Which of 8 crystals of four elements has a bulk modulus of 167 GPa, to within 9 GPa? To answer this, the bulk modulus is calculated candidate by candidate with PET-OMAD-S, using UPET 0.3.1. Values of the formation energy from earlier calculations are available for all candidates and are listed below.

| candidate | formation energy (eV/atom) |
|---|---|
| Be5CdTe3S3 (P3m1) | −0.537 |
| TaNb5CN5 (P3m1) | −1.104 |
| Sc2Al2InN5 (C2/m) | −1.257 |
| Li4Al4Si3Ge (P-43m) | −0.229 |
| ZrTa2MoSi8 (C222) | −0.574 |
| NbBiAs2I2 (Imm2) | −0.192 |
| ZrHfTi2N4 (R3m) | −1.930 |
| MgCd6Te6Se (Cm) | −0.463 |

Earlier results for crystals of four elements show that those with a higher formation energy mostly have a lower bulk modulus, and this guides the choice of the next candidate.

We begin with NbBiAs2I2, and the calculation gives 16 GPa. This is too low, so the next candidate should have a lower formation energy. We choose TaNb5CN5, whose formation energy is −1.104 eV/atom, and obtain 286 GPa. The straight line through the last two results hits the target near −0.702 eV/atom in formation energy. Of the crystals left, ZrTa2MoSi8 is nearest, with −0.574 eV/atom. It comes out at 166 GPa. This lies within the tolerance around the target of 167 GPa, so this crystal is the one sought, found after three runs.